Which of 10 crystals that contain tin has an effective electron mass of 0.263 mₑ, within 0.010 mₑ? We calculate the effective electron mass for one candidate at a time, using PBE in VASP. A different method, r2SCAN, was used to relax the structures first.

We start from values found in earlier calculations. The following table gives the minimum direct gap for each candidate.

| candidate | structure | minimum direct gap (eV) |
|---|---|---|
| GeSnTeSe | R3m | 0.5 |
| SnSiO4 | P2_1 | 3.2 |
| SrSn2PbO6 | P4/mmm | 2.4 |
| Zn4SiSnO8 | I-4 | 1.9 |
| MgCdSnO3 | Pmm2 | 0.9 |
| Hf2Sn2SeS7 | Cm | 0.3 |
| ZnAg2SnS4 | Pmn2_1 | 0.4 |
| ZnCdSnO3 | Pmm2 | 0.8 |
| Si7SnC8 | P3m1 | 2.5 |
| Sn3N4 | Fd-3m | 0.5 |

In earlier results for crystals that contain tin, crystals with a larger minimum direct gap mostly show a larger effective electron mass. The choice of candidate follows this trend.

The first candidate is Si7SnC8, which gives 0.392 mₑ. That is too high, so next we pick a crystal with a smaller minimum direct gap: Zn4SiSnO8, at 1.9 eV. It gives 0.266 mₑ. We are now within the tolerance, so this is the crystal the search was meant to find.